### Tuning AlIn3AsP3 (Aem2) to a set uniaxial stress through the strain along [010] under uniaxial stress

Search for AlIn3AsP3 (Aem2): at what strain along [010] under uniaxial stress is the uniaxial stress equal to 0.5 GPa, within 0.1 GPa? Each run is a PBEsol calculation in GPAW. Runs are available only at -1, -0.5, +0.5 and +1 %.

Starting at −0.5 % gives −0.5 GPa.

The value so far is too low. Since more stretching needs more tensile stress, the next setting is +1 %. It gives 0.9 GPa.

A straight line through the two latest runs meets the target at about +0.57 %. At +0.5 %, the nearest setting, the run gives 0.5 GPa.

That is close enough to 0.5 GPa. Search done after three runs.